Selection among crystals that contain tantalum by longitudinal speed of sound

Objective: identify which of 11 crystals that contain tantalum has a longitudinal speed of sound of 5.408 km/s, within 0.100 km/s. The longitudinal speed of sound is calculated with PET-OMat-S in UPET 0.3.1, one candidate at a time.

Candidate mean nearest-neighbour distances from earlier calculations are tabulated below.

| candidate | structure | mean nearest-neighbour distance (Å) |
|---|---|---|
| TaNbV2Se8 | P-1 | 2.5231 |
| TaSi4C5 | P3m1 | 1.9225 |
| TiTaW2 | P4mm | 2.7607 |
| Ti2TaNbSi8 | Pmm2 | 2.5190 |
| TaAs | NiAs type | 2.6364 |
| TaWMo2N2 | P4mm | 2.1766 |
| TaWO5 | Amm2 | 1.9400 |
| TiTa3Si2 | Fmm2 | 2.5985 |
| TaCr2WP4 | Amm2 | 2.3829 |
| TaNb2V3N6 | P-6 | 1.9941 |
| Ta2WCN2 | Pm | 2.0880 |

Guide for crystals that contain tantalum: a larger mean nearest-neighbour distance mostly means a lower longitudinal speed of sound, according to earlier results. Candidate 1: TaWO5. Result: 6.345 km/s. To bring the value down, a crystal with a larger mean nearest-neighbour distance is taken: TaWMo2N2, at 2.1766 Å. Its result is 6.183 km/s. Since the value exceeds the target, TaCr2WP4 is chosen next for its larger mean nearest-neighbour distance of 2.3829 Å. Result: 6.243 km/s. The rule of thumb fails for TaCr2WP4, whose result moved away from the target. The mean nearest-neighbour distance is not the sole influence. Further candidates follow. To bring the value down, a crystal with a larger mean nearest-neighbour distance is taken: TiTa3Si2, at 2.5985 Å. Its result is 5.462 km/s. This crystal meets the target of 5.408 km/s within tolerance. The search ends after four runs.